The question addressed was which of 11 crystals that contain phosphorus attains an effective electron mass of 2.63 mₑ, within 0.04 mₑ. The effective electron mass was calculated successively for single candidates, using PBE with VASP.

The candidates are listed below together with their band gap, taken from earlier calculations.

```
candidate      structure  band gap (eV)
AlGa3In2P6            Pm            1.1
Al3InP4               Cm            1.7
Al2Ga6As7P            Cm            0.6
Al4SbAsP2           Amm2            0.5
TaNbP2O10             Pm            2.5
Ga5AsP4             Imm2            1.2
Li3PSe4            I-42m            1.9
Ca6SbPCl6         P4/mmm            1.8
AlGa7SbP7             Cm            0.3
Al3Ga2Sb2As2P         Cm            0.3
Al3In3As2P4           Cm            1.2
```

Earlier results for crystals that contain phosphorus show that those with a larger band gap mostly have a larger effective electron mass. This is used to guide the choice of candidates.

The first candidate was Al3InP4, for which an effective electron mass of 0.41 mₑ was obtained. A result below the target was obtained, so TaNbP2O10 was selected, having a larger band gap of 2.5 eV. The calculation gave 2.63 mₑ. The target of 2.63 mₑ is thus met within the tolerance, and the search is concluded after two runs.